At which strain along [001] under uniaxial stress does TiRu2Mo (P4/mmm) have a mean nearest-neighbour distance of 2.6165 Å, within 0.0007 Å? We answer this question with PET-OMAD-S calculations in UPET. The calculations are possible at 0, +1, +2 and +3 % and at no other setting.

We begin with a run at +1 %, which gives 2.6181 Å. So far the result is too high. We know that stretching a crystal usually moves its atoms apart. This points to 0 %, which yields 2.6144 Å. The target of 2.6165 Å lies between the results for 0 % and +1 %, two neighbouring settings, but neither result falls within the tolerance. The closest is +1 %, with 2.6181 Å. A straight line between the two results reaches the target at about +0.6 %.